This search looks for a volume per atom of 33.9 Å³, within 0.9 Å³, among 11 crystals of space group P6_3/mmc. Each candidate is calculated in turn, using PBE+D3(BJ) in VASP 6.6.1. Candidates and their known mean atomic mass:

| candidate | mean atomic mass (u) |
|---|---|
| Na | 23.0 |
| SnSe2 | 92.2 |
| Zr | 91.2 |
| TiAs | 61.4 |
| Li3As | 23.9 |
| In | 114.8 |
| ZrP | 61.1 |
| Cr | 52.0 |
| BC | 11.4 |
| Cd | 112.4 |
| La | 138.9 |

The search relies on a rule for crystals of space group P6_3/mmc. From earlier results, those with a higher mean atomic mass mostly show a larger volume per atom. Candidate 1 is SnSe2, with a result of 24.3 Å³. Below the target, so we move to a higher mean atomic mass. La has 138.9 u and gives 34.5 Å³. This crystal is the match. The search took two runs.